Question: for which biaxial strain in the (100) plane is the density of MnFe2Ni3 (C2/m) equal to 8.444 g/cm³, within 0.007 g/cm³? I settle it with calculations at the PET-OMat-S level in UPET 0.3.1. For the calculations, I am limited to -1.5, -1, -0.5 and 0 %.

At 0 % I obtain 8.301 g/cm³. So far the value is too low. From physics, stretching a crystal usually lowers its density. I therefore continue with -1 %, and the result is 8.392 g/cm³. A straight line through the last two runs reaches the target at about -1.57 %. The nearest available setting is -1.5 %, which gives 8.442 g/cm³. With this I have met the target of 8.444 g/cm³ after three runs.